### Target band gap among crystals of 5 elements

Calculations with LDA in VASP are made one candidate at a time to find which of 15 crystals of 5 elements has a band gap of 0.8 eV, within 0.1 eV.

Earlier calculations give the following values of formation energy for the candidates.

```
candidate      structure  formation energy (eV/atom)
SnH5CI3N2           Amm2                     -0.5766
Li2SnBiAsS6           P3                     -0.6493
Zn5CdTe2Se3S          Cm                     -0.5593
ZrHfCo4Si2Ge2       Amm2                     -0.7276
BaSrZrTiO6         F-43m                     -3.6167
LaYTaNbO8             C2                     -3.6013
TaWMoAsP2             Cm                     -0.5882
MgCu2SiSe3S           Cm                     -0.6020
BaZrSnPbO6          Pmm2                     -2.7253
MgAl2Ga2CdO8        Imm2                     -2.6790
BaSrHfTiO6          Pmm2                     -3.6645
Ba2ScGaO4F2       I4/mmm                     -3.3749
Sc3Al3In5BN12       P31m                     -0.9804
NaTaNbCuO6            R3                     -2.5991
AlGaSb4P3N3         P3m1                      0.1157
```

Earlier results for crystals of 5 elements show that a higher formation energy mostly comes with a smaller band gap. This trend guides the choice of candidates. The calculation for BaSrZrTiO6, chosen first, gives a band gap of 2.4 eV. Too high. Moving to a higher formation energy, the next candidate is NaTaNbCuO6 (-2.5991 eV/atom), with a result of 0.8 eV. The search ends here, since this crystal meets the target within the tolerance.